This section looks for a crystal among 10 crystals of space group P4/mcc whose formation energy is -2.90 eV/atom, within 0.10 eV/atom. Candidates are calculated one after another with PBEsol in GPAW. For each candidate, the mean nearest-neighbour distance is already known from earlier calculations:

```
candidate  mean nearest-neighbour distance (Å)
Sr2ZrTiO6                               2.1067
NbTe4                                   2.8620
SbTe4                                   2.9234
Nb4CoP                                  2.5397
Sr2ZrHfO6                               2.1798
TaTe4                                   2.8612
TaSe4                                   2.5655
Sr2HfSnO6                               2.1651
TaI4                                    2.9132
CoW4P                                   2.4781
```

Among crystals of space group P4/mcc, a larger mean nearest-neighbour distance has mostly gone with a higher formation energy in earlier results, and the search uses this as a guide.

1. First in line is Nb4CoP, with a formation energy of -0.52 eV/atom.
2. Since the value is above the target, a candidate with a smaller mean nearest-neighbour distance is chosen: Sr2ZrTiO6, at 2.1067 Å. Its result is -3.29 eV/atom.
3. By a linear estimate from the last two results, the target corresponds to a mean nearest-neighbour distance of about 2.1677 Å. Among those left, Sr2HfSnO6 is nearest with 2.1651 Å. It gives -2.88 eV/atom.

This crystal is the one that was looked for, found after three runs.